The task is to find, among 10 crystals that contain tin, a crystal whose minimum direct gap is 1.18 eV within 0.10 eV. We use MVS in VASP and calculate one candidate after the other. The crystal structures had been relaxed with r2SCAN before these calculations.

For every candidate, the mean atomic mass is known in advance. Here are the values:

| candidate | mean atomic mass (u) |
|---|---|
| Si3Ge4Sn (R3m) | 62 |
| HfSnO4 (Cmmm) | 60 |
| GeSn3O8 (C2/m) | 46 |
| Cd2SnO4 (Imma) | 58 |
| Mg2SnO4 (Imma) | 33 |
| Cu2HgSnSe4 (I-42m) | 95 |
| TiSnO4 (Cmmm) | 38 |
| Si2GeSn3N8 (Cm) | 43 |
| HfSn3O8 (C2/m) | 55 |
| ZrSnO4 (Cmmm) | 46 |

To choose the next candidate, we use a trend seen in earlier results for crystals that contain tin: those with a higher mean atomic mass mostly have a smaller minimum direct gap. For Si2GeSn3N8, our first candidate, the calculation gives 2.01 eV. The value is too high, so we choose HfSn3O8, which has a higher mean atomic mass of 55 u. The calculation gives 3.06 eV. This goes against the rule of thumb: HfSn3O8 takes us further from the target. Clearly the mean atomic mass is not the only factor, and the search goes on. Since we are above the target, we move to a higher mean atomic mass and try Cu2HgSnSe4, with a mean atomic mass of 95 u. This gives 0.30 eV. Since we are below the target, we move to a lower mean atomic mass and try Si3Ge4Sn, with a mean atomic mass of 62 u. This gives 0.67 eV. The result is below the target. We therefore pick a crystal with a lower mean atomic mass, Cd2SnO4 (58 u), and get 1.19 eV. That is close enough to the target of 1.18 eV, so the search ends with this crystal after five runs.